At which pressure does the density of Sc2Cu2SeS3 (C2) come to 3.87 g/cm³, within 0.01 g/cm³? Calculations with PBEsol in VASP answer the question. A run is possible at 0, 0.5, 1 and 1.5 GPa, and at no setting in between or beyond.

At 1 GPa, the first calculation yields 3.92 g/cm³. The current value is too high, and pressure raises the density. The search therefore continues with 0.5 GPa, where it finds 3.90 g/cm³.

A linear estimate from the last two runs puts the target near -0.25 GPa. We run at 0 GPa, the closest setting available, and obtain 3.87 g/cm³. With this result inside the tolerance, the search is complete.